Sifting through crystals of space group P6_3/mmc in pursuit of a given band gap

Among 9 crystals of space group P6_3/mmc, is there one whose band gap comes to 3.21 eV, within 0.10 eV? The band gap of each candidate is worked out in turn, using HSEsol in VASP 6.6.1. The structures used here come from an earlier relaxation with PBEsol, a different method from the one used for the values. What we do know beforehand is the mean atomic mass of every candidate, as follows.

```
candidate  mean atomic mass (u)
LiAuS                        79
CaAuSb                      120
SrAuSb                      135
LiAuSe                       94
ScInO3                       42
BaAuSb                      152
LiNbO2                       33
Sc2SO2                       31
Ge                           73
```

The choice is guided by what earlier results show for crystals of space group P6_3/mmc: those with a higher mean atomic mass mostly have a smaller band gap.

The first candidate is CaAuSb, with a band gap of 0.00 eV.

Too low, so we turn to a lower mean atomic mass, choosing LiNbO2 (33 u), which gives 2.39 eV.

That is too low, so the next candidate should have a lower mean atomic mass: Sc2SO2, with 31 u. It gives 3.18 eV.

That settles it: this is the crystal that meets the target of 3.21 eV.